### Finding the biaxial strain in the (100) plane that gives Sb2Se3 (Pnma) its wanted in-plane stress

For Sb2Se3 (Pnma), we search for the biaxial strain in the (100) plane that yields an in-plane stress of 0.534 GPa within 0.100 GPa, running PBE+D3(BJ) calculations in VASP 6.6.1. Runs are available at -1.5, -0.75, +0.75 and +1.5 % and at no other settings.

We begin at -0.75 % and obtain -0.639 GPa.
The value so far is too low. Since more stretching needs more tensile stress, the search moves to +0.75 %, which gives 0.603 GPa.
This is within the tolerance of the target value, so the search ends.
Interpolation between the runs puts exactly 0.534 GPa at about +0.667 %.